Sought: the strain along [0001] under uniaxial stress that gives SiC (P6_3mc) a band gap of 1.632 eV, within 0.020 eV. All runs were made with LDA in the unnamed plane-wave code. No settings other than -4.5, -3, -1.5 and 0 % were considered in the calculations.

At -4.5 %, the first run yields 1.316 eV. A value that was too low was obtained in the first run, which used one of the two extreme settings. The remaining candidates all lay on one side, and -1.5 % was taken next. The result was 1.628 eV. The deviation from the target is within the tolerance. The search was therefore closed.